A target bulk modulus among crystals of space group Fmm2

Among 8 crystals of space group Fmm2, the aim is to find one with a bulk modulus of 69.2 GPa, within 0.4 GPa. The bulk modulus is calculated with Stillinger-Weber in LAMMPS, one candidate at a time. Previous calculations have determined the volume per atom of all candidates. The table gives these results.

\begin{tabular}{lr}
\hline
candidate & volume per atom (Å³) \\
\hline
Zn2Cd2TeSeS2 & 25.1 \\
Zn2Cd2SeS3 & 23.0 \\
Zn2Cd2TeSe3 & 26.6 \\
Zn2Cd2Te3Se & 29.5 \\
Zn3CdSe2S2 & 22.6 \\
Zn4Cd4TeSeS6 & 23.6 \\
Zn3CdTe2Se2 & 26.8 \\
Zn2Cd2Se3S & 24.4 \\
\hline
\end{tabular}

In crystals of space group Fmm2, the bulk modulus and the volume per atom have mostly varied in opposite directions in earlier results. The search relies on this tendency when choosing candidates. The first candidate is Zn2Cd2Te3Se. Its bulk modulus comes out as 53.5 GPa. The value falls short of the target, so the search moves to a smaller volume per atom. The next candidate, Zn2Cd2Se3S, has 24.4 Å³. It yields 64.8 GPa. This result is too low. A crystal with a smaller volume per atom is taken next. This is Zn2Cd2SeS3, with a volume per atom of 23.0 Å³, and it gives 69.0 GPa. This crystal meets the target of 69.2 GPa within the tolerance. Three runs were needed in total.